**Finding the pressure that gives Os (hcp) a chosen Young's modulus**

We want the pressure at which Os (hcp) has a Young's modulus of 705 GPa, within 2 GPa. To find it, runs are made with PBEsol in VASP. Calculations can be run only at the following settings: 0, 1.5, 3 and 6 GPa.

A first calculation at 0 GPa yields 695 GPa.

With the first run already at an end of the range and its value too low, there was just one direction left to go. Moving that way to 1.5 GPa gave 704 GPa. That is close enough to the target to count, and the search ends here.